**Finding the biaxial strain in the (0001) plane at which AlN (wurtzite) reaches a target isotopically pure lattice thermal conductivity at 300 K**

The aim was to find the biaxial strain in the (0001) plane that brings the isotopically pure lattice thermal conductivity at 300 K of AlN (wurtzite) to 308.18 W/(m K), within a tolerance of 5.00 W/(m K), on the basis of PBEsol calculations carried out in VASP. Runs can be carried out only at -1.2, 0, +1.2 and +2.4 %, with no intermediate settings.

We began at +2.4 %, which yields 239.67 W/(m K).

With the first run placed at one end of the range of settings and its result too low, all remaining candidates lie on a single side. Among them, 0 % comes next, and it gives 307.75 W/(m K).

This agrees with the target of 308.18 W/(m K) within the tolerance, and the search therefore ends here.